Finding the share of Rh replaced by Sb that gives Rh3Se8 (R-3) a chosen mean nearest-neighbour distance

Suppose we need the mean nearest-neighbour distance of Rh3Se8 (R-3) to be 2.5930 Å, within 0.0070 Å. We find the share of Rh replaced by Sb that achieves this by calculating with PBEsol in VASP 6.6.1 at one setting after another. Runs were not possible at arbitrary settings. We could use 0, 33.3, 66.7 and 100 % and no others.

A first run at 0 % returns 2.4552 Å. We started at the edge of the range of settings. That result was too low, which left only the settings on one side as candidates. Of these, 66.7 % came next, with a result of 2.5315 Å. We are closer but not there yet. Continuing in the same direction to 100 %, we find 2.5883 Å. This result meets the target within the tolerance, so we stopped the search at this point.